**Search over share of Se replaced by Te for a specified longitudinal speed of sound of PdPt3Se8 (R-3)**

The task is to find the share of Se replaced by Te at which the longitudinal speed of sound of PdPt3Se8 (R-3) reaches 4.21 km/s, to within 0.02 km/s. Calculations with PBEsol in VASP are used to answer it. Calculations can only be run at the following settings: 0, 37.5, 62.5, 87.5 and 100 %.

We began at 62.5 %, which gives 3.93 km/s. That is too low. To establish the direction, a second run at 87.5 % was made, giving 3.88 km/s. The last step went the wrong way, so the next run was at 37.5 %, on the other side. It gives 4.00 km/s. That was in the right direction but short of the target. Going further, to 0 %, gives 4.22 km/s. This is within tolerance of the target, so the search ends after four runs.